**Search for the strain along [010] under uniaxial stress that gives Ta2NbCN2 (Pm) the wanted density**

For Ta2NbCN2 (Pm), the strain along [010] under uniaxial stress was sought at which the calculated density equals 11.569 g/cm³ within 0.010 g/cm³. All runs used r2SCAN in VASP 6.6.1. At 0, +0.75, +1.5 and +2.25 %, and at no other setting, runs could be performed.

At 0 %, the initial value is 11.701 g/cm³. Because stretching a crystal usually lowers its density, a result that is too high points to +0.75 % as the next setting. That run gives 11.646 g/cm³. From a straight line through the two most recent results, the target should be met at roughly +1.80 %. At +1.5 %, the nearest available setting, the result is 11.591 g/cm³. Since the previous step helped but fell short, +2.25 % is tried next and gives 11.536 g/cm³. For the neighbouring settings +1.5 % and +2.25 %, the results lie on either side of 11.569 g/cm³, yet neither is close enough. The search therefore ends without a match. The nearest result, 11.591 g/cm³, belongs to +1.5 %, and a linear estimate puts the target at about +1.80 %.